The goal is an elastic constant C44 of 40.40 GPa, within 4.00 GPa. The candidates are 13 crystals of space group P3m1. We calculate them one after the other with SevenNet-0, using SevenNet 0.13.0.

The table below shows the volume per atom for each candidate. These values come from earlier calculations.

```
candidate	volume per atom (Å³)
MgZn5Cd2Te8	31.780
MgZn2Cd3O6	14.598
AlCuAg	15.193
AlCuIr	13.469
ZrHfSnO6	11.312
InNiAu	16.722
AlIn2Sb2As	32.131
HfCdN2	13.811
Al2Ga3InN6	12.019
AlGa2P3	20.871
AlGaB2N4	8.475
Al4As3P	22.851
Mn2HgTe2Se	31.107
```

Earlier results for crystals of space group P3m1 show a pattern. Those with a larger volume per atom mostly have a lower elastic constant C44. This guides our choice.

We start with AlCuAg. Its elastic constant C44 comes out as 23.83 GPa. The value is below the target. So the next crystal should have a smaller volume per atom. Al2Ga3InN6 has 12.019 Å³, and it gives 75.04 GPa. The linear estimate for the volume per atom is about 14.166 Å³. No crystal left matches it exactly. HfCdN2 comes closest with 13.811 Å³ and gives 27.40 GPa. We draw a straight line through the last two results. It points to a volume per atom of about 13.322 Å³. The closest remaining crystal is AlCuIr (13.469 Å³). Its result is 39.03 GPa. This matches the target of 40.40 GPa. The search ends here.